### Finding the strain along [11-20] under uniaxial stress that gives Ga2TeSe (P-6m2) the wanted volume per atom

The task was to determine the strain along [11-20] under uniaxial stress that brings the volume per atom of Ga2TeSe (P-6m2) to 27.173 Å³ within 0.030 Å³. I used PBE+D3(BJ) in VASP 6.6.1 for this. Please keep in mind that the runs are restricted to -2, -1, 0, +1 and +2 %.

The calculation at 0 %, the first of the series, gave 27.229 Å³. It is known that stretching a crystal usually gives it more volume. As the value was too high, the next run used -2 %, and the result was 26.918 Å³.

The target therefore lies between the results at -2 % and 0 %, so the next run was at -1 %, between the two. It gave 27.077 Å³. The search ends without a suitable setting. Between the neighbouring settings -1 % and 0 %, the results enclose 27.173 Å³, yet both fall outside the tolerance. The nearest is 0 %, at 27.229 Å³, and linear interpolation places the target at roughly -0.4 %.

The following table summarises each run in turn, from first to last.

| strain (%) | volume per atom (Å³) |
|---|---|
| 0 | 27.229 |
| -2 | 26.918 |
| -1 | 27.077 |